**A search among crystals that contain carbon for a given density**

Which of 12 crystals that contain carbon has a density of 5.5 g/cm³, to within 0.3 g/cm³? To answer this, candidates are calculated one after another with MACE-MPA-0, using MACE 0.3.16. The known values of mean atomic mass for the candidates are collected in the table below.

```
candidate           mean atomic mass (u)
Y2Re4SiGeC2 (Amm2)                   105
Nb2SiC (Pmmn)                         56
CaHfB4C4 (P4/m)                       31
ZrSi3Ge2C2 (Cm)                       43
Cr3CuC (Pm-3m)                        46
HgSnCO (R3m)                          87
HfHgCO (P3m1)                        102
Ta3WC4 (C2/m)                         97
Mn3GaC (Pm-3m)                        49
VWC2 (Pmm2)                           65
CaIn2C2 (P2/m)                        59
Hf6CO (P312)                         137
```

Among crystals that contain carbon, earlier results indicate that a higher mean atomic mass mostly goes with a higher density. The selection of candidates is guided accordingly.

The search started from Cr3CuC, for which the calculated density is 6.8 g/cm³.

The last result is too high, so a crystal with a lower mean atomic mass was taken next: CaHfB4C4, with a mean atomic mass of 31 u. It gave 5.5 g/cm³.

This crystal is therefore the one sought, and the search is concluded after two runs.